Using PBE in CP2K 2026.2, we calculate the transverse speed of sound of 13 crystals of four elements one by one until one reaches 3.9 km/s, within 0.1 km/s. The mean atomic mass of each candidate is already known and is listed in the table below.

```json
[
  {"candidate": "BaSrSO (R3m)", "mean atomic mass (u)": 68.25},
  {"candidate": "GaAuAsCl (I2_12_12_1)", "mean atomic mass (u)": 94.27},
  {"candidate": "WMoSiC (P3m1)", "mean atomic mass (u)": 79.97},
  {"candidate": "K2TaNbO6 (Fm-3m)", "mean atomic mass (u)": 44.80},
  {"candidate": "B3SbAsP (P3m1)", "mean atomic mass (u)": 43.35},
  {"candidate": "InSbAsN (P3m1)", "mean atomic mass (u)": 81.38},
  {"candidate": "SrCaSn2O6 (Fm-3m)", "mean atomic mass (u)": 46.11},
  {"candidate": "ZnGaInTe4 (I-4)", "mean atomic mass (u)": 108.62},
  {"candidate": "InBSbP (P3m1)", "mean atomic mass (u)": 69.59},
  {"candidate": "TiSnPb2O6 (P4/mmm)", "mean atomic mass (u)": 67.70},
  {"candidate": "PbSbPO6 (P312)", "mean atomic mass (u)": 50.66},
  {"candidate": "MnZnSO (P3m1)", "mean atomic mass (u)": 42.09},
  {"candidate": "CdSnSeS (P4/mmm)", "mean atomic mass (u)": 85.54}
]
```

Earlier data on crystals of four elements show a tendency that helps here. Those with a higher mean atomic mass mostly have a lower transverse speed of sound, and the next candidate is chosen accordingly.

For B3SbAsP, the first candidate, the calculated transverse speed of sound is 4.8 km/s. The value is too high. A higher mean atomic mass should help, so BaSrSO (68.25 u) is next. Its result is 2.3 km/s. A straight line through the last two results puts the target at a mean atomic mass of about 52.31 u. Of the candidates left, PbSbPO6 comes nearest (50.66 u), and it gives 2.9 km/s. Because this is too low, we try K2TaNbO6, which has a lower mean atomic mass (44.80 u), and obtain 4.6 km/s. The last two points, on a straight line, reach the target at a mean atomic mass near 47.21 u. The nearest candidate still untried is SrCaSn2O6 (46.11 u), which gives 3.9 km/s. This crystal is the one that was looked for, so the search ends here.